# Selecting one of the crystals of three elements by its minimum direct gap

I looked for a crystal among 12 crystals of three elements with a minimum direct gap of 0.92 eV, within 0.20 eV, calculating the minimum direct gap for one candidate at a time with optB88-vdW in VASP. Earlier calculations provide the formation energy for each candidate, as listed in the following table.

```
candidate         structure  formation energy (eV/atom)
K2BrCl               P4/mmm                     -2.0966
YGaN2                  R-3m                     -0.9818
Ru4Si3Ge                 R3                     -0.4137
LaLuF6                 P2/m                     -4.2907
B4PN3                 P-43m                     -0.6685
SrTiO3                  R3c                     -3.5076
YAlO3      cubic perovskite                     -3.5963
LuYF6                  P2/m                     -4.3417
GaAlN2                 R-3m                     -0.7984
MgP2O6                 C2/m                     -2.3692
Zn4TeSe3              P-43m                     -0.6336
Rb2BrCl              P4/mmm                     -2.1244
```

I picked the next candidate using a trend seen in earlier results for crystals of three elements, where those with a higher formation energy mostly have a smaller minimum direct gap.

For the first candidate, K2BrCl, the calculation gives 4.40 eV.

Since the result exceeds the target, the next candidate has a higher formation energy. I took Ru4Si3Ge (-0.4137 eV/atom) and obtained 0.27 eV.

The last two results, joined by a straight line, point to a formation energy of about -0.6786 eV/atom. Among those left, B4PN3 is closest, at -0.6685 eV/atom. It yields 2.00 eV.

A linear estimate from the last two points gives a formation energy of about -0.5094 eV/atom, so I chose Zn4TeSe3, whose formation energy of -0.6336 eV/atom is the nearest among the remaining candidates. This gives 0.86 eV.

The search therefore ends here, with this crystal as the one sought.